Which of these 9 crystals of space group C2/m that contain sulfur has a maximum zone-centre phonon frequency without LO shift of 361 cm⁻¹? We accept anything within 8 cm⁻¹ and check candidates one by one with PBE calculations in the unnamed plane-wave code.

Here is the mean nearest-neighbour distance for each candidate, known from earlier calculations:

```
candidate   mean nearest-neighbour distance (Å)
Pb6Te2SeS3                               3.0527
NaLi2Bi3S6                               2.7756
Pb5Se3S2                                 3.0376
Nb2S5                                    2.3029
Ca4NbPS8                                 2.5186
Na2AgBi3S6                               2.8238
Ca4NbAsS8                                2.5549
Pb7SeS6                                  3.0034
Ba2PbBiS6                                2.7877
```

We can use a trend from earlier results: among crystals of space group C2/m that contain sulfur, when the mean nearest-neighbour distance goes up, the maximum zone-centre phonon frequency without LO shift mostly goes down. So when the maximum zone-centre phonon frequency without LO shift should be lower, we pick a candidate whose mean nearest-neighbour distance is larger.

Starting with Na2AgBi3S6, the maximum zone-centre phonon frequency without LO shift is 254 cm⁻¹. This is below the target. The next crystal is Ca4NbAsS8, whose mean nearest-neighbour distance of 2.5549 Å is smaller. It gives 347 cm⁻¹. Linearly, the last two results point to a mean nearest-neighbour distance near 2.5144 Å. The closest candidate still open is Ca4NbPS8 at 2.5186 Å, which gives 387 cm⁻¹. After three runs, the picture is this. Based on our results and the rule behind the search, the wanted crystal should have a mean nearest-neighbour distance between 2.5186 Å and 2.5549 Å. When we check the untried candidates, not one of them has a mean nearest-neighbour distance in that interval. So we close the search without finding it. For reference, the closest value we saw was Ca4NbAsS8's, 347 cm⁻¹.